Adjustment of biaxial strain in its plane to reach a set mean nearest-neighbour distance for GeSnSe4 (single layer)

This search determined the biaxial strain in its plane at which the mean nearest-neighbour distance of GeSnSe4 (single layer) equalled 2.654 Å within 0.001 Å, using PBE in VASP 6.6.1. The available settings were limited to 0, +0.8, +1.6 and +2.4 %, and no runs were made at other values.

The search began at 0 %, where the calculation gave 2.629 Å. The value so far was too low. Since stretching a crystal usually moves its atoms apart, the next run used +1.6 %, which gave 2.646 Å. The straight line through the two most recent results crossed the target near +2.35 %. At +2.4 %, the nearest available setting, the result was 2.654 Å. With this value inside the tolerance, the search was complete after three runs.